Calculations with PET-OMAD-S in UPET were used to locate the strain along [110] under uniaxial stress at which the maximum zone-centre phonon frequency without LO shift of WO3 (ReO3 type) came to 589.3 cm⁻¹, within 3.0 cm⁻¹. Only the settings -3, -2, -1 and 0 % were available for the calculations.

The starting point was 0 %, with a result of 581.8 cm⁻¹. Since the opening run at an outermost setting fell short of the target, the search continued on the one remaining side, with -2 %, which yielded 613.6 cm⁻¹.

Because the target lay between the results at -2 % and 0 %, the search continued at -1 %, which gave 596.9 cm⁻¹. Although the target of 589.3 cm⁻¹ lay between the results for the neighbouring settings -1 % and 0 %, neither was within the tolerance, and the search therefore found no suitable setting. The best result was 581.8 cm⁻¹, for 0 %. Interpolating linearly between the two gave an estimate of about -0.5 %.

Each run reported above appears in the table below, listed in the order in which it was made.

| strain (%) | max. phonon at Γ, no LO shift (cm⁻¹) |
|---|---|
| 0 | 581.8 |
| -2 | 613.6 |
| -1 | 596.9 |